Using HSE06@PBE in GPAW 26.7.0, we look for the biaxial strain in the (0001) plane that brings the band gap of MgGeN2 (R-3m) to 3.516 eV, within 0.020 eV. Note the two steps: the structures were relaxed with PBEsol, and the properties were calculated afterwards with a different method. Keep in mind that the settings are fixed in advance. Only -2, -1, 0, +1 and +2 % can be used.

A first calculation at 0 % yields 3.610 eV. This is too high, and a single run does not show which way to go. So a second run is made at −2 %. It gives 3.804 eV. A linear estimate from the last two runs puts the target near +1.0 %. The nearest setting we can use is +1 %. It gives 3.512 eV. That is close enough to 3.516 eV, and no further runs are needed.